Question: at which share of Ga replaced by In does the band gap of GaP (zinc blende) reach 1.99 eV, within 0.05 eV? Calculations with HSE06@PBE in GPAW 26.7.0 answer it. The structures were relaxed beforehand with PBEsol, a different method. We can run at 0, 25, 50, 75 and 100 % only.

Starting at 50 % gives 1.74 eV. The result is too low. To find the direction, a second run is made at 75 %, which gives 1.56 eV. Drawing a straight line through the last two results puts the target near 15 %. The closest available setting is 25 %, which gives 2.02 eV. The result is within tolerance, which ends the search after three runs.